For SrO (rock salt), the band gap depends on share of Sr replaced by Ca. The aim is a value of 3.329 eV, within 0.003 eV. The calculations are done with PBE+D3 in Quantum ESPRESSO. These calculations used fixed structures. They had been relaxed earlier with PBEsol. The settings at which a calculation may be performed are restricted to 0, 25, 50, 75 and 100 %.

The first run is at 100 %. It gives 3.656 eV. The first value was too high. It came from a setting at the end of the range. Every other setting lies on the same side. We try 75 % and get 3.368 eV.

The result came closer to the target. The next run moves further, to 50 %. It yields 3.347 eV. A linear estimate from the last two runs points to about 29 %. The run at 25 % is the nearest possible. Its value is 3.328 eV. The target is 3.329 eV, and this is within the tolerance. We stop here.